Control of the minimum direct gap of TaVO5 (Pmc2_1) by the biaxial strain in the (001) plane

The task is to find the biaxial strain in the (001) plane at which TaVO5 (Pmc2_1) has a minimum direct gap of 1.57 eV, within 0.02 eV, using PBEsol in VASP. Calculations are available only at the following settings: 0, +1.5, +3 and +4.5 %.

The first run, at +1.5 %, gives 1.78 eV. A second run is needed to find the direction, since the value is too high. At +4.5 % it gives 1.57 eV. The value falls inside the tolerance around the target, 1.57 eV, and the search ends.